For Sc2InN3 (Immm), the maximum zone-centre phonon frequency without LO shift is to be brought to 577 cm⁻¹ within 1 cm⁻¹ by choosing the pressure. Runs use PET-MAD-S 1.6 in UPET 0.3.1. No setting other than 0, 2, 4 and 6 GPa can be run.

The first run, at 0 GPa, gives 557 cm⁻¹.

2 GPa comes next and gives 563 cm⁻¹. The opening run, made at the end of the range, came out too low, which left only one direction to search.

A straight line through the two latest points meets the target at roughly 6.7 GPa. Next is 6 GPa, the nearest available, giving 577 cm⁻¹.

This is close enough, and the search ends.